Selection of a crystal with a specified band gap from crystals that contain aluminium

It was to be determined which of 12 crystals that contain aluminium has a band gap of 0.912 eV within 0.050 eV. Candidates were calculated one after the other using VASP 6.6.1 at the r2SCAN level. All structures had been relaxed previously, using PBEsol. The mean atomic mass, already known for each candidate, is listed in the following table.

\begin{tabular}{lrr}
\hline
candidate & structure & mean atomic mass (u) \\
\hline
AlAuSn2 & P-3m1 & 115.3 \\
Al4RuOs & C2/m & 66.5 \\
AlPt & P2\_13 & 111.0 \\
Sr2TaAlS6 & C2/m & 57.6 \\
AlIn2BN4 & Cm & 40.4 \\
AlMo3 & Immm & 78.7 \\
Al4Sb3P & P-43m & 63.0 \\
Ti2Al9W & P4/mmm & 43.5 \\
AlGa2Sb3 & Imm2 & 88.6 \\
YAl7N8 & P4/mmm & 24.4 \\
ZrTaAlC & P-3m1 & 77.8 \\
Y2ScAlO6 & P-6m2 & 34.6 \\
\hline
\end{tabular}

Among crystals that contain aluminium, a higher mean atomic mass has mostly been found together with a smaller band gap in earlier results. The choice of the next candidate is guided by this.

The calculations began with ZrTaAlC, whose band gap came out as 0.000 eV. The value falls short of the target. Accordingly, Sr2TaAlS6, whose mean atomic mass is lower at 57.6 u, was calculated next and yielded 0.953 eV. This crystal is therefore the one that was sought, and the search is ended.